The target for TiSiO4 (Cmmm) is a density of 4.145 g/cm³, within 0.006 g/cm³. The setting to find is the biaxial strain in the (010) plane, and PBE calculations in the unnamed code are used for it. The available settings are 0, +0.5, +1 and +1.5 %, and no others.

The first run, at +1.5 %, gives 4.032 g/cm³. We are too low at the moment. Since stretching a crystal usually lowers its density, +0.5 % is the sensible next step. It comes out at 4.106 g/cm³. A linear estimate from the last two points puts the target near -0.03 %. We run the closest available setting, 0 %, and get 4.143 g/cm³. That is within the tolerance, so the search stops here.